The aim is to find, among 11 crystals of the CsCl type, one with a lattice parameter a of 2.9238 Å, within 0.0400 Å. Candidates are calculated one by one with PBEsol+D3(BJ) in the unnamed code. For guidance, the mean atomic mass of each candidate is given here.

```
candidate,mean atomic mass (u)
TlBr,142
TiPd,77
InPd,111
PbTe,167
ZnNi,62
HfPd,142
YCu,76
RuAl,64
TiCo,53
TlCl,120
NaCl,29
```

In earlier results for crystals of the CsCl type, those with a higher mean atomic mass mostly have a larger lattice parameter a. The choice of candidate follows this trend.

The first candidate is YCu, with a lattice parameter a of 3.3684 Å. This is too high, so the next candidate has a lower mean atomic mass: TiCo, at 53 u. It gives 2.9019 Å. With this result, the crystal sought is found after two runs.